I want to find, among 12 point defects in crystals that contain silicon, one with a maximum gap near the Fermi level of 2.383 eV, within 0.200 eV. I compute the candidates one after another with PBEsol in the unnamed code.

For each candidate the distance to the site's neighbours is available from earlier calculations and is listed here.

| candidate | crystal structure | defect | mean distance to neighbours (Å) |
|---|---|---|---|
| MgCu2SiS4 | Pmn2_1 | B-doped, cell of 32 atoms | 1.94 |
| ZrHfSi2O8 | I-4m2 | Ge-doped, cell of 48 atoms | 1.74 |
| TiSiC2 | R3m | Sb-doped, −1% biaxial strain in the (0001) plane, cell of 64 atoms | 2.09 |
| Si4Ge | R-3m | Sb-doped, cell of 40 atoms | 2.57 |
| CdSiAs2 | I-42d | 10% Ga | 2.52 |
| Si2CO6 | C2 | 16.7% B | 1.45 |
| TiNiSi | half-Heusler | Co-doped, cell of 24 atoms | 2.37 |
| SiN2 | Pa-3 | Sn-doped, cell of 48 atoms | 2.08 |
| Si3Ge | P2/m | P-doped, cell of 32 atoms | 2.36 |
| SnSiO4 | I-4 | 5% F | 1.63 |
| YScSi2O7 | C2 | Al-doped, cell of 33 atoms | 1.75 |
| BaCuSi2P3 | P2_1/m | Pb-doped, cell of 28 atoms | 2.63 |

Among point defects in crystals that contain silicon, a larger distance to the site's neighbours has mostly gone with a smaller maximum gap near the Fermi level in earlier results. I let this guide my choice.

The first candidate is Sb-doped Si4Ge, which gives 0.206 eV. With the result below the target, I go to a smaller distance to the site's neighbours and calculate Sb-doped TiSiC2 (2.09 Å). It gives 1.176 eV. Linear estimate from the last two results: the target at a distance to the site's neighbours near 1.49 Å. The closest remaining candidate is Si2CO6 with 16.7% B, with 1.45 Å, and it yields 6.037 eV. Drawing a straight line through the last two results gives a distance to the site's neighbours of about 1.93 Å for the target. Of those left, B-doped MgCu2SiS4 is closest, at 1.94 Å. The result is 1.915 eV. From a straight line through the previous two points, I expect the target at a distance to the site's neighbours of roughly 1.88 Å. I calculate Al-doped YScSi2O7 (1.75 Å), the nearest one left, and obtain 4.654 eV. After five runs I end the search here. By the results so far and the rule I followed, the distance to the site's neighbours of the wanted crystal should lie between 1.75 Å and 1.94 Å. None of the remaining candidates has a value in that range. The nearest I came was 1.915 eV, for B-doped MgCu2SiS4.